### Adjustment of biaxial strain in the (001) plane to set the mean nearest-neighbour distance of TaC (rock salt)

Target: mean nearest-neighbour distance of TaC (rock salt) equal to 2.19 Å ± 0.01 Å, varying the biaxial strain in the (001) plane. Method: PBE, run in VASP 6.6.1. The set of permitted settings is restricted to -3, -2, -1 and 0 %.

A first calculation at 0 % returns 2.24 Å. The setting −2 % is chosen next, since the value so far is too high and stretching a crystal usually moves its atoms apart. The calculation at −2 % gives 2.19 Å. The result lies within the tolerance, so the search ends here.